At which pressure does the density of Hf (hcp) come to 13.494 g/cm³, within a tolerance of 0.030 g/cm³? Calculations with PBE, carried out in GPAW 26.7.0, are used to answer this. Runs were possible at 0, 1.5, 3 and 4.5 GPa only, and the discussion below is confined to these settings.

The search begins at 4.5 GPa, where the result is 13.645 g/cm³.

At 3 GPa, the calculation gives 13.478 g/cm³. This setting was selected because the preceding value was too high and because pressure raises the density. This is sufficiently close to the target value of 13.494 g/cm³, and the search ends here.